## Search among crystals that contain tellurium for a wanted minimum direct gap

Which of 11 crystals that contain tellurium has a minimum direct gap of 4.3 eV, within 0.1 eV? To answer this, the minimum direct gap was calculated for one candidate at a time with r2SCANh in VASP. All crystal structures were relaxed beforehand with PBEsol.

Each candidate's mean atomic mass, known before the search, is shown below.

| candidate | mean atomic mass (u) |
|---|---|
| HgCdTe2 (P-4m2) | 142 |
| PbPTe3 (P2_1/c) | 124 |
| ZnTe (zinc blende) | 96 |
| MgTe (zinc blende) | 76 |
| LiAlTe2 (R3m) | 72 |
| BaTeO3 (P2_1/m) | 63 |
| TeH2O3 (P1) | 30 |
| Cs2TeCl6 (Fm-3m) | 67 |
| LiGaHg2Te4 (I-4) | 124 |
| MgZnTe2 (P3m1) | 86 |
| Li2Te (antifluorite) | 47 |

Among crystals that contain tellurium, a higher mean atomic mass has mostly gone with a smaller minimum direct gap in earlier results, and the choice of candidates follows this trend.

The first candidate is BaTeO3, with a calculated minimum direct gap of 3.7 eV.

Below target. Next is Li2Te, chosen for its lower mean atomic mass (47 u), with the result 4.4 eV.

This matches 4.3 eV within the tolerance, and the search ends with this crystal.